Crystals that contain bismuth: selection by mean nearest-neighbour distance

Calculations with SevenNet-l3i5 in SevenNet, made for one candidate at a time, are used to identify which of 12 crystals that contain bismuth has a mean nearest-neighbour distance of 2.506 Å, within 0.040 Å. Each candidate's mean atomic mass, known beforehand, is given in the following table.

```
candidate     structure  mean atomic mass (u)
Fe2RuBiO6            R3                 51.77
BiAsO4           I4_1/a                 57.98
La2TiBiO6        P4/mmm                 63.07
YScBi2O6           P3m1                 64.78
AlRuBi2O6          C2/m                 64.20
K3Bi              Fm-3m                 81.57
Cs3Bi2Br9         P-3m1                109.70
BaSr5GaBiO2      P4/mmm                 88.61
LiZrHfBiO6          I-4                 58.16
Mg2BiSb3O12        Cmm2                 45.27
Cd2Ge2Bi2AsP         P1                111.74
SrBiClO2           Cmcm                 72.81
```

For crystals that contain bismuth, earlier results indicate that the mean nearest-neighbour distance is mostly larger where the mean atomic mass is higher. This trend guides the choice.

As a starting point, BiAsO4 is calculated, giving a mean nearest-neighbour distance of 1.852 Å.

This is too low, so a crystal with a higher mean atomic mass comes next: K3Bi, whose mean atomic mass is 81.57 u. It gives 3.780 Å.

A straight line through the last two results places the target at a mean atomic mass of about 65.98 u. Of the remaining candidates, YScBi2O6 comes closest (64.78 u), and it gives 2.281 Å.

A higher mean atomic mass is needed after this low result, and SrBiClO2, at 72.81 u, is calculated next, giving 2.497 Å.

With this value inside the tolerance, the search is complete after four runs.